Which of 15 crystals that contain germanium has a bulk modulus of 133.6 GPa, within 6.0 GPa? We calculate the bulk modulus for one candidate at a time with LDA in CP2K.

We already know the volumes per atom from earlier calculations. They are:

```
candidate	volume per atom (Å³)
Ge2Sb2Se5 (P-3m1)	23.59
Ge2SeS (R-3m)	19.75
LaYGeI2 (R3m)	32.90
SiGeS4 (P-4m2)	20.15
Ge2SeS (P4/mmm)	19.82
Si4Ge5Sn (I-4)	21.71
Si3Ge3N8 (R3)	10.13
GaGeTe3 (P-31m)	28.51
GeBi2Te2S2 (R3m)	26.79
Cd2Ge (antifluorite)	22.11
GeSn2Te2Se2 (C2/m)	26.92
Si5GeC2 (P-42m)	14.35
Al2Ge2S5 (P-3m1)	18.02
Ge5Sn2C (R3m)	21.38
Fe3Ge2 (P-6m2)	12.66
```

A guide for crystals that contain germanium: when the volume per atom is larger, the bulk modulus is mostly lower. Earlier results show this.

Fe3Ge2 is tried first. Its bulk modulus is 176.2 GPa. We need to come down, so we choose Al2Ge2S5, whose volume per atom is larger, at 18.02 Å³. This gives 51.2 GPa. A straight line through the last two results puts the target at a volume per atom of about 14.49 Å³. The closest remaining candidate is Si5GeC2, at 14.35 Å³. It gives 132.8 GPa. That matches the target of 133.6 GPa. The search ends here.